Looking for the right effective hole mass among crystals that contain magnesium

Which of 8 crystals that contain magnesium has an effective hole mass of 1.06 mₑ, within 0.02 mₑ? We calculate the effective hole mass with LDA in GPAW, one candidate at a time. The atomic positions and cell shapes were relaxed with PBE+D3(BJ) first.

We start from the band gap of each candidate, which earlier calculations provide. The values are collected below.

| candidate | structure | band gap (eV) |
|---|---|---|
| MgZnBr4 | P2/m | 3.04 |
| MgI2 | CdI2 type | 3.47 |
| Mg2ZnCl6 | C2/m | 4.41 |
| MgZnI4 | P2/m | 1.82 |
| MgPbO2 | Amm2 | 0.66 |
| MgCdH4O4 | C2/m | 2.25 |
| MgSn3O4 | P4mm | 1.00 |
| MgZnCl4 | P2/m | 4.05 |

Earlier results for crystals that contain magnesium show that those with a larger band gap mostly have a larger effective hole mass. We use this to guide the choice. First we calculate MgZnI4 and obtain 0.65 mₑ. That is too low, so the next candidate should have a larger band gap: MgI2, with 3.47 eV. It gives 0.78 mₑ. The value is too low, so we choose Mg2ZnCl6, which has a larger band gap of 4.41 eV. The calculation gives 1.50 mₑ. Fitting a straight line through the last two results, the target lies near a band gap of 3.84 eV. So we try MgZnCl4, with a band gap of 4.05 eV, and obtain 1.33 mₑ. The search ends here without a hit. The rule that guided it, combined with what we computed, points to a band gap somewhere from 3.47 eV to 4.05 eV. There is no untried candidate in that interval, so we stop. For the record, the closest result was the one for MgZnCl4, at 1.33 mₑ.